At which share of P replaced by C does the lattice parameter a of TaNbP2 (Pmm2) reach 3.29 Å, within 0.01 Å? We answer this with PBEsol calculations in SIESTA 5.4.2. The choice of settings is limited to 0, 12.5, 62.5, 87.5 and 100 %.

Starting at 12.5 % gives 3.26 Å. Too low, but a single point does not tell the direction. The second run, at 62.5 %, gives 3.12 Å. A straight line through the last two runs reaches the target at about 2 %. The nearest available setting is 0 %, which gives 3.29 Å. This falls within the tolerance. The search is complete after three runs.